## Finding the strain along [100] under uniaxial stress that gives TiSi2 (Fddd) a chosen transverse strain

Goal of this search: a transverse strain of 0.117 % for TiSi2 (Fddd), with a tolerance of 0.020 %. The setting varied is strain along [100] under uniaxial stress. Calculations use PBE in VASP. We may pick from -1.5, -0.75, +0.75 and +1.5 %. No other setting can be run.

We start at −1.5 %. The result is 0.218 %.

Here the result is too high. It is known that a crystal that is stretched in one direction usually shrinks across it. Following this, we try −0.75 %. It yields 0.109 %.

It meets the tolerance. In total the search took two runs.